At which biaxial strain in the (001) plane does the density of Cd2SeSO8 (Pm) reach 4.62 g/cm³, within 0.01 g/cm³? Calculations with SevenNet-0 in SevenNet answer this question. For this search, the permitted settings are -1, 0, +1 and +2 % and no others.

The search begins at +2 %, which gives 4.58 g/cm³. So far the value is too low. Since stretching a crystal usually lowers its density, the next setting lies on the side that corrects this, and 0 % gives 4.67 g/cm³.

Drawing a straight line through the last two results puts the target near +1.1 %, so the next run is at +1 %. It gives 4.62 g/cm³. The target is reached at +1 %, with 4.62 g/cm³.